Using Quantum ESPRESSO with PBEsol, runs for Li2TiGeO5 (P4/nmm) at different values of pressure are made until the volume per atom comes within 0.100 Å³ of 10.420 Å³. Runs can be done at 0, 5, 10 and 15 GPa only.

At 0 GPa, the first calculation returns 10.732 Å³.

Result too high at this point. It is known that pressure lowers the volume per atom. Following that, 5 GPa was tried and gave 10.215 Å³. No setting meets the tolerance. 0 GPa and 5 GPa are neighbours and bracket 10.420 Å³, yet both miss. The nearer one is 5 GPa, with 10.215 Å³. Linear interpolation puts the target at roughly 3.0 GPa.